# Ti2SnPb3O9 (Cm): reaching a target volume per atom by varying the strain along [001] under uniaxial stress

Target: a volume per atom of 12.742 Å³ for Ti2SnPb3O9 (Cm), within 0.010 Å³. The strain along [001] under uniaxial stress is varied. Runs use PBEsol in VASP 6.6.1. Runs are available only at -4.5, -3, -1.5 and 0 %.

Starting at 0 % gives 12.838 Å³. Current value: too high. It is known that stretching a crystal usually gives it more volume. That points to −3 %, which gives 12.640 Å³. By a straight line through the last two results, the target lies near −1.5 %. So the next run is at −1.5 %. It gives 12.736 Å³. This meets the target of 12.742 Å³. No further runs.